Our question is this: which strain along [100] under uniaxial stress brings the band gap of Ba2TiSnO6 (P4/mmm) to 2.100 eV, to within 0.004 eV? To find out, we run calculations with r2SCAN+rVV10 in VASP. The crystal structures themselves come from an earlier relaxation with PBE, a separate method. The available settings are 0, +1, +2 and +3 %, and runs can only be done at these values.

Our first run is at 0 %. It gives 2.112 eV. Here is what we know so far: the first run used the end of the range, and its value is too high. The remaining settings all lie on one side of it. Trying +2 % next, we get 2.073 eV. If we draw a straight line through the last two results, it hits the target at about +0.6 %. We run the nearest available setting, +1 %, and get 2.101 eV. This is close enough to 2.100 eV: +1 % gives 2.101 eV. In total, we made three runs.